Among 8 crystals of space group P-4m2 that contain arsenic, one with a longitudinal speed of sound of 4.07 km/s (within 0.05 km/s) is sought. Candidates are calculated one after the other with SevenNet-l3i5 in SevenNet.

Values of mean atomic mass are known in advance for all candidates and are shown below.

| candidate | mean atomic mass (u) |
|---|---|
| CdSnAs2 | 95.2 |
| Al2SbAs | 62.7 |
| Ga2SbAs | 84.0 |
| Al4AsP3 | 34.5 |
| In2SbAs | 106.6 |
| In2AsN | 79.6 |
| ZnSnAs2 | 83.5 |
| GaInAs2 | 83.6 |

Since earlier results for crystals of space group P-4m2 that contain arsenic show that a lower longitudinal speed of sound is mostly found together with a higher mean atomic mass, the candidates were chosen accordingly. The search begins with Al2SbAs. Its longitudinal speed of sound comes out as 4.82 km/s. As the result is above the target, In2AsN was chosen next for its higher mean atomic mass (79.6 u). This gives 4.07 km/s. The search therefore stops here, since this is the crystal that was sought.